The aim is to find the pressure at which HC2 (P2_1/c) has a band gap of 2.34 eV, to within 0.01 eV. The runs use r2SCAN+D3(BJ)-ATM in the unnamed plane-wave code. The settings available for the runs are 0, 1, 2 and 3 GPa, and no others.

The first run, at 3 GPa, gives 2.27 eV. The value from the first run, made at the extreme setting, is too low. With only one direction left, we take 1 GPa next. The result is 2.43 eV. A straight line through the last two runs reaches the target at about 2.1 GPa. The nearest available setting is 2 GPa, which gives 2.34 eV. This is within the tolerance, so the search ends here.